For GaAlP2 (P3m1), I look for the biaxial strain in the (0001) plane that brings the Poisson's ratio to 0.266, with a tolerance of 0.002. Each run is a PBEsol calculation in Quantum ESPRESSO. I can only run the calculation at the following settings: -2, -1, 0, +1 and +2 %.

The first run, at -1 %, gives 0.275.

That is too high, and a single run does not tell me which way to go, so I make a second run at -2 %. It gives 0.286.

If I draw a straight line through the last two results, it meets the target near -0.2 %. I run the closest available setting, 0 %, and obtain 0.265.

That is close enough to the target of 0.266, and I stop after three runs.